The task is to determine the pressure that brings the lattice parameter c of In4NiCu7 (P-3m1) to 10.41 Å ± 0.02 Å, by calculations with PBEsol in VASP. The accessible settings are limited to 0, 4, 8, 12 and 16 GPa.

The first run, at 0 GPa, gives 10.79 Å.

The value so far is too high. Since pressure usually shortens the lattice parameters, the next setting is 8 GPa. It gives 10.57 Å.

The last two runs, joined by a straight line, meet the target near 13.8 GPa. Of the available settings, 12 GPa is closest. It gives 10.49 Å.

A linear estimate from the last two results puts the target near 16.0 GPa. The closest setting available, 16 GPa, gives 10.41 Å.

The search ends here, after four runs. The result is within the tolerance.